Crystals of four elements: which one has the wanted maximum zone-centre phonon frequency without LO shift

The target is a maximum zone-centre phonon frequency without LO shift of 941.19 cm⁻¹, with a tolerance of 30.00 cm⁻¹. There are 11 crystals of four elements to choose from. Each maximum zone-centre phonon frequency without LO shift comes from a PET-MAD-S 1.6+D3(BJ) calculation in UPET 0.3.1. For every candidate, the mean atomic mass is already available. The list follows.

| candidate | structure | mean atomic mass (u) |
|---|---|---|
| Rb2TaNbS6 | Fm-3m | 64 |
| Al2Ga2InAs5 | Cm | 68 |
| Ba2Hf2N3F3 | P-4m2 | 73 |
| ZnCdSb3I | Cc | 112 |
| Al3GaB2N6 | P1 | 21 |
| Al2InAsP2 | P3m1 | 51 |
| AlB5PN5 | Cm | 15 |
| Ga3In5Se6S2 | P3m1 | 83 |
| YAl2GaN4 | Pmm2 | 34 |
| Cd2HgTe2S | Imm2 | 119 |
| BiSb3Te5Se | R3m | 129 |

Among crystals of four elements, a higher mean atomic mass usually goes with a lower maximum zone-centre phonon frequency without LO shift. The search uses this to pick the next candidate. Candidate one is ZnCdSb3I. Its calculated maximum zone-centre phonon frequency without LO shift is 198.64 cm⁻¹. The value is too low. The next crystal, YAl2GaN4, has a lower mean atomic mass of 34 u. The result is 736.43 cm⁻¹. The last result is too low. A lower mean atomic mass should help, so AlB5PN5 (15 u) is calculated. It gives 1411.28 cm⁻¹. By a straight line through the last two results, the target lies near a mean atomic mass of 28 u. The next candidate is Al3GaB2N6, with 21 u. It gives 921.18 cm⁻¹. This matches the target of 941.19 cm⁻¹ within the tolerance. The search ends with this crystal.